Screening films with (001) faces by ionisation energy

Which of 10 films with (001) faces has an ionisation energy of 6.46 eV, within 0.20 eV? We calculate the ionisation energy for one candidate at a time, with LDA in CP2K 2026.2. Before these calculations we relax all structures with PBE.

Here is the band gap of each candidate, as known from earlier calculations.

| candidate | crystal structure | film | band gap (eV) |
|---|---|---|---|
| Sc2AlN3(001) | Immm | 18.5 Å | 0.6 |
| CaZnF4(001) | I4_1/a | 11.2 Å | 4.7 |
| MgTiO3(001) | C2/m | 11.8 Å | 2.3 |
| TiO2(001) | Pnma | 18.1 Å | 2.3 |
| Sc5PN4(001) | I4/m | 4.8 Å | 0.4 |
| MgTi2O5(001) | Cmcm | 10.1 Å | 2.0 |
| Si(001) | Ia-3 | 6.7 Å, H-capped | 0.7 |
| Mg2ZnO3(001) | Immm | 13.6 Å | 1.2 |
| ScGaO3(001) | C2/m | 11.7 Å | 2.3 |
| MgSiO3(001) | C2/m | 22.2 Å | 2.4 |

Earlier data on films with (001) faces show a trend. Those with a larger band gap mostly also have a higher ionisation energy. We let this trend guide the search.

We start with ScGaO3(001). The result is 6.97 eV.

We need a lower value, so we move to a smaller band gap. MgTi2O5(001) has 2.0 eV and gives 6.44 eV.

So this crystal is the one we want. The search ends.